Adjusting the share of Ti replaced by Si to obtain the required volume per atom in TiO2 (I4_1/amd)

For TiO2 (I4_1/amd), the share of Ti replaced by Si is sought at which the volume per atom equals 11.0 Å³ within 0.1 Å³. The search uses PW91 as implemented in SIESTA. The available runs are restricted to 0, 25, 50, 75 and 100 %.

A first calculation at 75 % returns 9.6 Å³. That is too low, but which way to go is not yet known from one run. A trial at 100 % gives 8.9 Å³. Fitting a straight line to the last two results puts the target at roughly 25 %. The closest setting that can be used is 25 %, and it gives 11.0 Å³. This is within tolerance of the target, so the search ends here.